Among 9 crystals of space group Imm2 that contain nitrogen, the goal is a minimum direct gap of 2.245 eV, within 0.100 eV. Candidates are calculated individually with mBJ using VASP. For the structures themselves, a relaxation with PBEsol was done first, and these calculations start from it. The table below lists the mean atomic mass of each candidate, which is known in advance.

```
candidate	mean atomic mass (u)
SrSi6N8	24.55
Sc2AlIn2N5	41.66
BaSi6N8	27.86
Sc2GaIn2N5	45.93
YScGaN3	40.93
YScAlN3	33.81
YSc2In2N5	47.85
Si2GeSn3N8	42.64
CaSi6N8	21.38
```

Among crystals of space group Imm2 that contain nitrogen, the earlier results show a trend: a higher mean atomic mass mostly comes with a smaller minimum direct gap. This tells us where to look.

The first candidate is BaSi6N8, with a minimum direct gap of 4.826 eV.

Since the result is too high, I moved to a crystal with a higher mean atomic mass, namely Sc2GaIn2N5 (45.93 u), which gives 2.256 eV.

This crystal matches the target within tolerance, which ends the search.